Using MACE 0.3.16 with MACE-MPA-0, 14 crystals that contain cobalt are screened one at a time for a maximum zone-centre phonon frequency without LO shift of 363.8 cm⁻¹, within 8.0 cm⁻¹. Known values of the mean nearest-neighbour distance, from earlier calculations, are as follows.

```
candidate      structure  mean nearest-neighbour distance (Å)
Fe7Co               P2/m                                 2.48
NbCoSb      half-Heusler                                 2.58
Co3Pd              P-6m2                                 2.49
Fe3CoNiPt           P4mm                                 2.53
Co21Pt2B6          Fm-3m                                 2.13
Al2CoPt             P3m1                                 2.51
AlCo2Cu            P-6m2                                 2.49
Al2Co2Cu            P3m1                                 2.40
La2TiCoS6         P4/mmm                                 2.46
ZrCoP2            P4/nmm                                 2.43
CoAgAu2Sn4          P2/m                                 2.68
AlCoCu              I4mm                                 2.45
CoRh           CsCl type                                 2.56
Mn2CoNi           P4/mmm                                 2.51
```

For crystals that contain cobalt, earlier results link a larger mean nearest-neighbour distance to a lower maximum zone-centre phonon frequency without LO shift in most cases. The choice of candidates follows that trend.

1. A first calculation for NbCoSb returns 212.1 cm⁻¹.
2. Next, Al2Co2Cu, picked for its smaller mean nearest-neighbour distance of 2.40 Å because the last value was too low. It returns 372.1 cm⁻¹.
3. Linear estimate from the last two results: a mean nearest-neighbour distance of about 2.41 Å. The closest candidate left is ZrCoP2, at 2.43 Å, which yields 360.4 cm⁻¹.

ZrCoP2 meets the target with 360.4 cm⁻¹, after three runs.